This search covers 9 crystals that contain nickel. The target density of states near the Fermi level is 0.567 states/eV per atom, within 0.030 states/eV per atom. Candidates are calculated one after the other with PBEsol in SIESTA. The structures used here come from a relaxation with r2SCAN. That step came first. For every candidate, the mean atomic mass is known in advance. It is listed below.

```
candidate    structure  mean atomic mass (u)
Fe3Ni3Pt2        P-4m2                 91.72
Al4NiRu           R-3m                 44.62
ScNi2      cubic Laves                 54.11
Ni2Si         P6_3/mmc                 48.49
NaNiO2            C2/m                 28.42
Fe9Ni            P-6m2                 56.13
NiRuSi4         P4/mmm                 45.35
InNi2Au          F-43m                107.29
Ti6AlNi           Pm-3                 46.61
```

Earlier results for crystals that contain nickel show a trend. Those with a higher mean atomic mass mostly have a higher density of states near the Fermi level. This guides the choice of candidates. First candidate: Fe3Ni3Pt2. Its density of states near the Fermi level comes out at 0.933 states/eV per atom. The result is too high. Next is a crystal with a lower mean atomic mass: Fe9Ni, with 56.13 u. It gives 1.191 states/eV per atom. This step went away from the target, although the rule of thumb said otherwise. So the mean atomic mass does not explain everything. Fe9Ni is set aside, and the search continues. A lower mean atomic mass should lower the result, so Al4NiRu (44.62 u) is calculated next, giving 0.550 states/eV per atom. The result is within the tolerance. This crystal is the answer. The search took three runs.